We want the biaxial strain in the (10-10) plane at which the volume per atom of CdTe (wurtzite) comes to 33.455 Å³, give or take 0.050 Å³. Calculations with PBEsol in GPAW should tell us. The choice is restricted to the settings we can actually run, which are -1.6, -0.8, 0, +0.8 and +1.6 %.

The first run, at 0 %, gives 33.869 Å³. So far the result is too high. We know that stretching a crystal usually gives it more volume, so that points to -1.6 % as the next setting. It gives 33.338 Å³.

Since -1.6 % and 0 % bracket the target, we try -0.8 %, which sits between them, and get 33.603 Å³. The search ends without a match. -1.6 % and -0.8 % are neighbouring settings whose results bracket 33.455 Å³, yet both miss the tolerance. Best available: -1.6 %, with 33.338 Å³. Interpolating linearly between them gives about -1.25 %.